Objective: identify which of 13 crystals of space group Pmn2_1 has a Young's modulus of 141.29 GPa, within 6.00 GPa. The Young's modulus is calculated for one candidate at a time with SevenNet-l3i5 in SevenNet.

Earlier calculations give the following values of volume per atom for the candidates.

```
candidate  volume per atom (Å³)
TiWO5                      13.6
PbSO4                      15.8
SrRu2PbO6                  12.7
InCuAgSn                   21.0
ScTaO4                     19.9
ZrNbO4                     12.8
GaAgHg2S4                  24.6
FeBiBr                     22.0
Co2ReWP2                   12.1
Ni2PI                      18.2
TiTaO4                     11.5
CuAgAs2S2                  21.9
CoNiB2                      7.9
```

Selection rule, valid for crystals of space group Pmn2_1: a larger volume per atom mostly indicates a lower Young's modulus, according to earlier results. Starting with TiTaO4, the calculation yields a Young's modulus of 199.73 GPa. The value is too high. PbSO4, with its larger volume per atom of 15.8 Å³, is calculated next and yields 42.16 GPa. Linear estimate: target at volume per atom ≈ 13.1 Å³. Nearest remaining candidate: ZrNbO4, volume per atom 12.8 Å³. Result: 173.54 GPa. From a linear estimate, the target corresponds to a volume per atom near 13.5 Å³. TiWO5, with 13.6 Å³, is the nearest remaining choice and gives 142.88 GPa. The value lies within the tolerance around the target of 141.29 GPa, so this crystal is the one sought.